Finding the pressure that gives ZnSiAs2 (I-42d) the wanted density

The question is at which pressure the density of ZnSiAs2 (I-42d) reaches 4.802 g/cm³, within 0.006 g/cm³. I answer it with PBEsol calculations in the unnamed plane-wave code. The settings open to me are 0, 0.5, 1, 1.5 and 2 GPa. Nothing in between can be run.

Starting point: 0 GPa, with a result of 4.745 g/cm³.

It is known that pressure raises the density. The value I have is too low, so I stepped to 0.5 GPa on the appropriate side and obtained 4.775 g/cm³.

The straight line through the last two results meets the target at about 0.95 GPa. At 1 GPa, the closest setting, the result is 4.806 g/cm³.

That is within tolerance, so I stopped there.